## Which of the crystals of three elements has the wanted transverse speed of sound

Which of 10 crystals of three elements has a transverse speed of sound of 2.35 km/s, within 0.07 km/s? The transverse speed of sound is calculated with rev-vdW-DF2 in CP2K, one candidate at a time.

Earlier calculations give the mean nearest-neighbour distance of each candidate:

```
candidate,structure,mean nearest-neighbour distance (Å)
Ti3InC,Pm-3m,2.292
Ge2TeS,P4/mmm,2.900
Sc3GaSi,Pm-3m,2.676
TaNbN,P4/nmm,2.212
HfTaC2,P4/mmm,2.258
Si2SnC,Fmm2,2.008
GaAlN2,P-4m2,1.921
Si3Ge5Pb2,I-4m2,2.528
In2BP3,I-4m2,2.331
SrGeO3,cubic perovskite,2.094
```

Earlier results for crystals of three elements suggest that a larger mean nearest-neighbour distance usually comes with a lower transverse speed of sound. The search uses this. For Si2SnC, the first candidate, the transverse speed of sound comes out as 3.71 km/s. That is too high, so the next candidate has a larger mean nearest-neighbour distance: Si3Ge5Pb2, at 2.528 Å. It gives 2.38 km/s. The result lies within the tolerance, so this is the crystal being sought.